# Share of S replaced by As as a means of setting the gap between filled and empty levels of Cs2S3 (Cmc2_1)

At what share of S replaced by As does the gap between filled and empty levels of Cs2S3 (Cmc2_1) reach 3.107 eV, within 0.060 eV? We answer this with PBEsol0 calculations in VASP. All structures used here were relaxed beforehand with PBEsol. Runs are limited to 0, 5.56, 8.33 and 16.67 %, and no intermediate settings are available.

Starting at 5.56 %, we obtain 2.278 eV.

The value falls short of the target. Since one run alone does not indicate the direction, we try 0 % next and obtain 3.129 eV.

The result is within the tolerance of the target value, so no further runs are needed.